**Searching crystals that contain strontium for a target mean nearest-neighbour distance**

Sought: a crystal among 12 crystals that contain strontium with a mean nearest-neighbour distance of 2.4680 Å, to within 0.0600 Å. Calculations use r2SCAN+D3(BJ) in GPAW, one candidate after another. Each candidate comes with a known mean atomic mass:

```
candidate,structure,mean atomic mass (u)
SrGaSiH,P3m1,46.6
SrBiS2F,P4/nmm,75.9
SrC2,I4/mmm,37.2
Sr2AuAs,Heusler,111.8
SrTe,rock salt,107.6
SrSe,rock salt,83.3
SrHg,CsCl type,144.1
SrB6,Pm-3m,21.8
SrAl2C2,P-3m1,33.1
SrS,rock salt,59.8
K2SrH2Br2,P4/mmm,46.8
SrIn,CsCl type,101.2
```

Earlier results for crystals that contain strontium link mean atomic mass and mean nearest-neighbour distance: where the mean atomic mass is higher, the mean nearest-neighbour distance is mostly larger. This rule guides the search.

The first calculation, for SrIn, gives 3.4844 Å. That lies above the target. Choosing a lower mean atomic mass leads to SrC2, at 37.2 u, which gives 1.7579 Å. The last two results, joined by a straight line, suggest a mean atomic mass of about 63.5 u. Among the remaining crystals, SrS at 59.8 u is closest. It gives 3.0060 Å. Linear estimate from the last two results: a mean atomic mass of about 50.1 u. The closest remaining candidate is K2SrH2Br2, at 46.8 u, giving 2.8177 Å. That is too high, so a crystal with a lower mean atomic mass comes next: SrGaSiH, with 46.6 u. It gives 2.1097 Å. No untried candidate has a mean atomic mass between 46.6 u and 46.8 u, which is where the results so far and the search rule put the wanted crystal. The search therefore stops. Its closest result was 2.8177 Å, for K2SrH2Br2.